### Matching a set density within crystals of space group Imma

The aim is to find, among 12 crystals of space group Imma, one with a density of 2.33 g/cm³, within 0.10 g/cm³. Candidates are calculated one by one with PBE in the unnamed plane-wave code.

The table below lists the mean atomic mass already known for each candidate.

```
candidate,mean atomic mass (u)
Si2Ge3,55
ZrS2,52
SiSe3,66
Zn,65
Si2O,24
SiC2,17
H,1
NbSnSe4,88
CO2,15
Si,28
HfSi2,78
N,14
```

Among crystals of space group Imma, a higher mean atomic mass mostly goes with a higher density, according to earlier results. The search uses this. First calculated: Zn, at 4.41 g/cm³. To bring the value down, Si is taken next, with a lower mean atomic mass of 28 u. It gives 2.28 g/cm³. The target value 2.33 g/cm³ is met by this crystal, and the search stops.